Among 13 crystals that contain yttrium, we look for a formation energy of −3.290 eV/atom, within 0.100 eV/atom. Calculations with PBE in VASP handle one candidate at a time. For each candidate, the mean nearest-neighbour distance comes from earlier calculations. They are listed below.

```
candidate                 mean nearest-neighbour distance (Å)
LuYIr6BC3 (P-6m2)                                        2.35
La2YAlO6 (P4/mmm)                                        2.13
Y3ZnTlP4 (P-43m)                                         2.64
YHfNbAl (Pmm2)                                           3.00
YFeO3 (cubic perovskite)                                 2.04
YGaN2 (I4_1/amd)                                         2.06
YHf2Nb (Pmm2)                                            3.07
BaYO3 (Imma)                                             2.33
YAuTe2 (R3m)                                             2.85
CsYHf2O6 (P4/mmm)                                        2.21
Y2TaNbO8 (P2)                                            1.99
YNi2Ge2 (I4/mmm)                                         2.52
YBi2BrO4 (P4/mmm)                                        2.43
```

For crystals that contain yttrium, the mean nearest-neighbour distance and the formation energy tend to rise together. Earlier results show that a larger mean nearest-neighbour distance mostly means a higher formation energy. The search follows that hint. The first candidate is YHfNbAl. Its formation energy comes out at 0.001 eV/atom. That is too high, so the next candidate should have a smaller mean nearest-neighbour distance. The choice is YGaN2, whose mean nearest-neighbour distance is 2.06 Å. It gives −0.781 eV/atom. The result is too high. The next pick is Y2TaNbO8, with a smaller mean nearest-neighbour distance of 1.99 Å. It returns −3.246 eV/atom. This crystal is the one the search was looking for.